Finding the biaxial strain in the (0001) plane at which Ti2O3 (R-3c) reaches a target density

For Ti2O3 (R-3c), which biaxial strain in the (0001) plane brings the density to 4.571 g/cm³, within 0.008 g/cm³? We calculate it with PBEsol, using VASP. The available runs are at 0, +1, +2 and +3 % only.

Starting from 0 %, we obtain 4.679 g/cm³. The value so far is too high. Since stretching a crystal usually lowers its density, the next setting to try is +1 %, and it gives 4.635 g/cm³. The linear estimate from the last two runs is about +2.5 %. The nearest setting we can use is +2 %: 4.594 g/cm³. A linear estimate through the last two runs points to about +2.6 %. We run the nearest setting, +3 %, and obtain 4.554 g/cm³. The two neighbouring settings +2 % and +3 % give results on either side of 4.571 g/cm³, and both are outside the tolerance. +3 % is the nearer of the two, with 4.554 g/cm³. If we connect the two results with a straight line, it meets 4.571 g/cm³ at about +2.6 %.